The aim is to find a crystal among 8 crystals of space group P-3m1 that contain arsenic whose mean nearest-neighbour distance is 2.8261 Å, accurate to 0.0100 Å. Candidates are run one at a time with r2SCAN in VASP 6.6.1. We already have the mean atomic mass for all the candidates. It is given in the table below.

```
candidate  mean atomic mass (u)
Al3AsP2                    36.3
SrCd2As2                   92.5
Cs3As2I9                  120.8
SrZn2As2                   73.6
SrHg2As2                  127.7
Ga3AsP2                    57.7
SrCu2As2                   72.9
Ca2AsF                     43.5
```

Among crystals of space group P-3m1 that contain arsenic, a higher mean atomic mass has mostly gone with a larger mean nearest-neighbour distance in earlier results. We use this to choose the next candidate.

We start with Cs3As2I9, which gives 3.0962 Å.

Too high, then, so we look for a lower mean atomic mass and pick SrZn2As2 (73.6 u). The result is 2.6600 Å.

The linear estimate from the last two results is a mean atomic mass of about 91.6 u. The closest remaining candidate is SrCd2As2, at 92.5 u, which gives 2.8239 Å.

This crystal is the one sought, which ends the search after three runs.